Isotropic strain as a means of setting the volume per atom of ZrO2 (fluorite)

The following runs, performed with r2SCAN in the unnamed code, seek the isotropic strain that brings the volume per atom of ZrO2 (fluorite) to 10.59 Å³, with a tolerance of 0.07 Å³. Calculations are available only at the following settings: -4.29, -2.13, -1.38 and 0 %.

The first run, at 0 %, gives 10.98 Å³.

So far the result is too high. It is known that a stretched lattice has more volume per atom. The search therefore moves to −2.13 %, which yields 10.30 Å³.

Linear estimation from the two latest results suggests a setting of about −1.22 %. The nearest one available, −1.38 %, returns 10.54 Å³.

This is close enough to the target of 10.59 Å³ to satisfy the tolerance. The search therefore ends, having required three runs.